I search 15 crystals that contain germanium for a longitudinal speed of sound of 5.6 km/s ± 0.2 km/s, calculating one candidate after another with PBE in the unnamed code. Earlier calculations supply the following volumes per atom for the candidates.

| candidate | volume per atom (Å³) |
|---|---|
| Si4GePbN8 (Pm) | 12.104 |
| Na2CdGe (F-43m) | 22.201 |
| TiNiGe (half-Heusler) | 15.151 |
| Ge3Sn3N8 (P-6) | 14.714 |
| Ti3GeO8 (P2/m) | 10.441 |
| MgGeAs2 (Pna2_1) | 25.583 |
| Hf3Ge3N8 (P-6) | 14.998 |
| Ge3As4 (P-43m) | 24.049 |
| Ge3PbTeSe3 (Cm) | 28.132 |
| Si10GeC (Cm) | 18.706 |
| ZrTiGe (Cmcm) | 18.520 |
| HfTiSiGe (Pmma) | 16.989 |
| Hf3Ge (Pm-3n) | 20.189 |
| In4SiGe3O14 (R-3m) | 10.667 |
| Si4GeSn (P3m1) | 23.327 |

Among crystals that contain germanium, a larger volume per atom has mostly gone with a lower longitudinal speed of sound in earlier results. This guides which candidate I try next.

I start with Si4GePbN8, which gives 7.1 km/s. Above the target, so the next candidate should have a larger volume per atom. HfTiSiGe, at 16.989 Å³, gives 4.5 km/s. Fitting a straight line to the last two results gives a volume per atom of about 14.922 Å³. The nearest candidate left is Hf3Ge3N8, at 14.998 Å³, which gives 5.3 km/s. A straight line through the last two results puts the target at a volume per atom of about 14.251 Å³. Of those left, Ge3Sn3N8 comes nearest (14.714 Å³), and it gives 5.6 km/s. The result is close enough to 5.6 km/s. I take this crystal as the answer.